Problem: find the biaxial strain in the (001) plane for which the volume per atom of NbMoN2 (Pmm2) equals 10.165 Å³ within a tolerance of 0.030 Å³. Calculations use PBEsol in VASP 6.6.1. Consider only -3.6, -2.4, -1.2 and 0 %, since runs at any other setting are not possible here.

The run at 0 % returns 10.261 Å³.

The value so far is too high. Since stretching a crystal usually gives it more volume, the next setting is -2.4 %. It gives 9.926 Å³.

Drawing a straight line through the last two results puts the target near -0.7 %. The closest setting available is -1.2 %. It gives 10.091 Å³.

The target 10.165 Å³ is bracketed by the adjacent settings -1.2 % and 0 %, but no setting gives a result within the tolerance. Of the two, -1.2 % is closer, at 10.091 Å³. A linear estimate places the target at about -0.7 %.